### Share of Zr replaced by Y and the work function of ZrTeSe (sheet)

The aim was to find the share of Zr replaced by Y at which the work function of ZrTeSe (sheet) reached 4.970 eV, within 0.030 eV. Each run was a PBEsol calculation in SIESTA. No runs were possible at settings other than 0, 8.33, 14.29 and 25 %.

The first calculation was done at 8.33 % and gave 5.207 eV.

The result lay above the target, and a second point was needed to find the direction. At 0 % the value was 4.972 eV.

The result matched the target of 4.970 eV within the tolerance, and no further runs were made.